Which of 15 crystals that contain lutetium has a band gap of 4.48 eV, within 0.20 eV? We calculate the band gap for one candidate at a time, with r2SCAN in GPAW 26.7.0. We take the structures as relaxed with PBEsol.

The mean atomic mass needs no new calculation. The table shows it for each candidate.

```
candidate	structure	mean atomic mass (u)
LuNbO4	I4_1/amd	55.31
LuPd3	Cu3Au type	123.56
LuYAl2O6	P4/mmm	41.38
Lu2Hf2O7	Fd-3m	74.45
LiLuF4	I4_1/a	42.98
LuAl2GaO6	R3	39.47
LuH2	fluorite	59.00
LuAl2InO6	R3	43.97
La2LuYO6	P3m1	63.77
LuSbO3	R-3	68.95
LuGa2BiO6	P4/mmm	61.94
LuYO3	R3c	62.37
LuCuIN	P3m1	94.86
LuIn3	Cu3Au type	129.86
LuN	rock salt	94.49
```

For crystals that contain lutetium, earlier results link the two properties: when the mean atomic mass is higher, the band gap is mostly smaller. We choose candidates with this in mind. The first candidate is LuSbO3. Its band gap comes out as 3.26 eV. The value falls short. We choose LuNbO4, whose mean atomic mass of 55.31 u is lower. The calculation yields 4.48 eV. This is the crystal we are looking for, so the search ends.